The share of Sn replaced by Si at which the lattice parameter a of SnC (zinc blende) reaches 5.0827 Å, within 0.0400 Å, is sought. It is determined by calculations with LAK in VASP 6.6.1. The available settings are restricted to 0, 25, 50, 75 and 100 %.

At 25 %, a value of 4.9099 Å is obtained. As the result is too low and a single run does not indicate the direction, a second calculation is performed at 50 %, yielding 4.7275 Å. A straight line through the last two runs reaches the target at about 1 %. The nearest available setting, 0 %, gives 5.1001 Å. The tolerance is met, and no further runs are needed. In all, three runs were made.